Search for the pressure that gives CuScO2 (R-3m) a target density

At which pressure does CuScO2 (R-3m) have a density of 4.539 g/cm³? A deviation of up to 0.010 g/cm³ is accepted. The search uses CHGNet 0.3.0 calculations run in the chgnet package. The set of accessible settings is limited to 0, 1.5, 3, 4.5 and 6 GPa.

Run 1: 0 GPa. Result: 4.475 g/cm³. The current value is too low. It is known that pressure raises the density. The next setting is chosen on that basis. The run uses 1.5 GPa. It gives 4.538 g/cm³. With 4.538 g/cm³, the run at 1.5 GPa matches the target of 4.539 g/cm³. No further runs are needed.